For MgZn2CdO4 (Amm2), we looked for the strain along [010] under uniaxial stress at which the transverse strain was -0.23 %, give or take 0.05 %. We ran PET-OMat-S in UPET 0.3.1 at one setting after another. We could only run calculations at -1.6, -0.8, +0.8 and +1.6 %, so we limited the search to these settings.

We began with a run at -0.8 %, which gave 0.23 %. We were too high at this stage. Since a crystal that is stretched in one direction usually shrinks across it, we moved to +0.8 %, on the side that should correct this. That run gave -0.23 %. Since this was close enough to the target of -0.23 %, no further runs were needed.